The biaxial strain in the (001) plane is sought at which AlP (zinc blende) has an in-plane stress of -1.266 GPa within 0.100 GPa. Each run is a PET-OMat-S calculation in UPET 0.3.1. Runs can be performed at -1, -0.5, +0.5 and +1 % and at no other setting.

The first run, at +0.5 %, gives 0.614 GPa. Because more stretching needs more tensile stress, a value that is too high calls for a move to -1 %. That setting gives -1.325 GPa. The target -1.266 GPa is met within the tolerance, which ends the search after two runs. Interpolated between runs, -1.266 GPa corresponds to about -0.954 %.